At which biaxial strain in the (001) plane does the mean nearest-neighbour distance of KLaHfSnO6 (P4mm) come to 2.2076 Å, within 0.0010 Å? We answer this with PBEsol calculations in VASP 6.6.1. Only the settings 0, +1.2, +2.4 and +3.6 % are available for runs.

Starting at +1.2 % gives 2.1977 Å.

So far the result is too low, and stretching a crystal usually moves its atoms apart. The search therefore moves to +2.4 %, giving 2.2076 Å. This is within tolerance of the target, so the search ends.